We run the chgnet package with CHGNet 0.3.0 at several values of the pressure until the lattice parameter a of GaAl3N4 (P3m1) lies within 0.001 Å of 3.137 Å. We restrict the calculations to the settings 0, 1.5, 3 and 4.5 GPa, since the setup admits no others.

We begin with a run at 1.5 GPa. It gives 3.144 Å. So far the value is too high. We know that pressure usually shortens the lattice parameters. The next run therefore uses 3 GPa and returns 3.138 Å. With this result inside the tolerance around the target of 3.137 Å, the search concludes after two runs.